Calculations with PBEsol, performed in VASP, are used to determine the pressure at which MnNi (CsCl type) attains a density of 8.308 g/cm³, within 0.030 g/cm³. Calculations can be carried out only at the following settings: 0, 4, 8 and 16 GPa.

At 0 GPa, the first run yields 7.992 g/cm³.

At this stage the result was too low. It is known that pressure raises the density. Accordingly, the search moved to 8 GPa, where the calculated value was 8.318 g/cm³. This result lies within the tolerance, and the search ended.